I sought the biaxial strain in the (001) plane at which the maximum atomic spin moment of BaMn2As2 (I4/mmm) reaches 3.123 μB within 0.005 μB, using PBEsol calculations in GPAW. Calculations can be carried out only at the following settings: -1, -0.5, 0, +0.5 and +1 %.

My first run used 0 % and gave a value of 3.103 μB.

The result is too low, but one point cannot show the direction of change, so I added a run at -1 %. This gave 3.055 μB.

A linear estimate from the last two runs places the target near +0.42 %. I therefore ran at +0.5 %, the closest setting available, and obtained 3.125 μB.

With this value inside the tolerance, I stopped the search after three runs in total.